The aim is the biaxial strain in the (0001) plane that brings the mean nearest-neighbour distance of ZrHfSnSe6 (P3m1) to 2.6935 Å, within 0.0010 Å. Calculations with PET-OMat-S+D3(BJ) in UPET 0.3.1 answer this. Runs exist for -1, 0, +1 and +2 % and for no other setting.

The first run, at +1 %, gives 2.7024 Å.

The result is too high. It is known that stretching a crystal usually moves its atoms apart, which points to 0 %. The run at 0 % gives 2.6936 Å.

This lies within tolerance, so the search stops after two runs.